The question here is at which share of Si replaced by Sn the lattice parameter a of SiO2 (P6_3/mmc) reaches 5.3925 Å, within 0.0500 Å, and calculations with r2SCAN in VASP are used to answer it. At our disposal are runs at the settings 0, 25, 50, 75 and 100 % and at no others, and it is within this set that the answer has to be found.

The first run, at 75 %, gives 5.9402 Å. The value is above the target, and a single run leaves open which way to go. A further run is therefore made at 100 %, with the result 6.2530 Å. A linear estimate from the last two results places the target at about 31 %, so the next run is made at 25 %, the closest setting available, and gives 5.4230 Å. That is close enough to 5.3925 Å, so no further run is needed.